# Volume per atom of SiO2 (rutile) and the share of Si replaced by Hf required for a given value

At what share of Si replaced by Hf does the volume per atom of SiO2 (rutile) reach 10.01 Å³, within 0.20 Å³? Calculations with PBEsol in VASP 6.6.1 are used to answer this. Only the settings 0, 25, 50, 75 and 100 % may be used for the runs.

The search begins at 0 %, which gives 7.87 Å³. The search began at the end of the range. That first value was too low. So the remaining settings all lie on one side. Next comes 25 %, which gives 9.04 Å³. A linear estimate from the last two results places the target near 46 %. The closest setting that can be used is 50 %, which yields 10.13 Å³. That result lies within the tolerance, and the search is complete.